Setting the mean nearest-neighbour distance of NbVO4 (I-4m2): a search over strain along [100] under uniaxial stress

Target: a mean nearest-neighbour distance of 1.9824 Å for NbVO4 (I-4m2), within 0.0010 Å. Variable: strain along [100] under uniaxial stress. Method: PBE in Quantum ESPRESSO. Runs are available only at -2.25, -1.5, -0.75 and 0 %.

Run 1 at 0 % yields 1.9882 Å.

The result so far is too high, and stretching a crystal usually moves its atoms apart. This points to -0.75 %, which gives 1.9826 Å.

This is within tolerance. The search ends.